Finding the strain along [100] under uniaxial stress that gives ZnIn2O4 (Pnma) a chosen uniaxial stress

The target is a uniaxial stress of -3.687 GPa for ZnIn2O4 (Pnma), within 0.400 GPa, and the variable to adjust is the strain along [100] under uniaxial stress. Each run was a calculation with PBEsol in VASP. For this part of the report, the only settings that could be modelled were -2.4, -1.2, +1.2 and +2.4 %.

At +1.2 %, the first calculation gives 2.108 GPa. It is known that more stretching needs more tensile stress. As the result up to this point was too high, this pointed towards -1.2 %, which gave -2.013 GPa. A straight line through the last two runs reaches the target at about -2.2 %. The nearest available setting is -2.4 %, which gives -3.861 GPa. The result is within the tolerance of the target, so the search finished after three runs.